The aim is to find the pressure at which KClO4 (F-43m) attains a mean nearest-neighbour distance of 1.7458 Å, to within 0.0020 Å. Calculations with PBE in GPAW 26.7.0 provide the answer. Runs are available at 0, 1.5, 3 and 4.5 GPa and at no other settings.

At 0 GPa, the first calculation yields 1.7630 Å. The search now has a value that is too high. Because pressure usually brings the atoms closer together, it turns to 1.5 GPa, and this run produces 1.7449 Å. This is within the tolerance of the target value, so the search ends.